Target: a minimum direct gap of 1.67 eV, within 0.10 eV. The candidates are 13 crystals that contain copper. Their minimum direct gap is calculated one by one with HSE06 in the unnamed code. All structures had first been relaxed with r2SCAN. The mean atomic mass needs no calculation here. The known values are listed below.

| candidate | structure | mean atomic mass (u) |
|---|---|---|
| CuSiAsS | R3m | 49.65 |
| CdCu2SiSeS3 | Cm | 55.34 |
| CuScO2 | P6_3/mmc | 35.12 |
| Ga2CuPSe2 | I-4m2 | 65.32 |
| CuPN2 | I-42d | 30.63 |
| CuCSN | P6_3mc | 30.41 |
| AlCuSe2 | P6_3/mmc | 62.12 |
| GaCuHg2Te4 | I-4 | 130.61 |
| SrCu2O2 | I4_1/amd | 49.34 |
| Ga2CuAuS4 | I-4 | 66.03 |
| GaCuSiO4 | Cc | 32.19 |
| Be2GaCuS4 | I-42m | 34.94 |
| CdCuAgSnSe4 | I-4 | 89.80 |

The candidates are crystals that contain copper. For such crystals that contain copper, earlier results link a higher mean atomic mass with a smaller minimum direct gap in most cases. The choice relies on this link.

First candidate: CuPN2. The calculation gives 3.66 eV. The result is too high. Next comes CdCuAgSnSe4, with a higher mean atomic mass of 89.80 u. Its value is 0.59 eV. The last two results suggest, on a straight line, a mean atomic mass of about 68.98 u. The nearest candidate still open is Ga2CuAuS4 (66.03 u). Its result is 1.63 eV. This crystal is the one sought. The search ends.